A search among crystals that contain magnesium for a given maximum zone-centre phonon frequency without LO shift: progress report

This search covers 12 crystals that contain magnesium. The aim is a maximum zone-centre phonon frequency without LO shift of 417 cm⁻¹, with a tolerance of 10 cm⁻¹, and the maximum zone-centre phonon frequency without LO shift is computed with MACE-MPA-0 in MACE 0.3.16 for one candidate at a time. Previous calculations supply the volume per atom of each candidate. They are summarised in the following table.

| candidate | structure | volume per atom (Å³) |
|---|---|---|
| MgZn5O6 | Cm | 12.368 |
| MgCuS2 | P-6m2 | 19.816 |
| MgSnPb4Te6 | P-3m1 | 33.497 |
| MgZnHgTe3 | P3m1 | 33.774 |
| MgTiS3 | Cm | 20.129 |
| MgCu4O5 | R-3m | 9.555 |
| Mg2SbCl | R3m | 26.638 |
| MgZn2SnO4 | Pm | 14.106 |
| MgZn2Cd2O5 | C2/m | 11.514 |
| SrMgS2 | P4/mmm | 23.458 |
| Mg2ZnPbTe4 | R3m | 36.341 |
| Mg4TeSe3 | R3m | 28.791 |

Within crystals that contain magnesium, earlier results link a larger volume per atom to a lower maximum zone-centre phonon frequency without LO shift in most cases. This relation shapes the choice of candidates.

The search begins with Mg2ZnPbTe4, with a maximum zone-centre phonon frequency without LO shift of 248 cm⁻¹. That is too low, so the next candidate should have a smaller volume per atom. We chose SrMgS2, whose volume per atom is 23.458 Å³, and it gives 278 cm⁻¹. Since the value is too low, we picked MgZn5O6, which has a smaller volume per atom of 12.368 Å³. The result is 539 cm⁻¹. From a linear estimate through the last two points, the target corresponds to a volume per atom near 17.552 Å³. The closest candidate left is MgCuS2, at 19.816 Å³, which yields 477 cm⁻¹. That is too high, so the next candidate should have a larger volume per atom. We chose MgTiS3, whose volume per atom is 20.129 Å³, and it gives 417 cm⁻¹. This crystal is the one we were looking for, so the search stops here.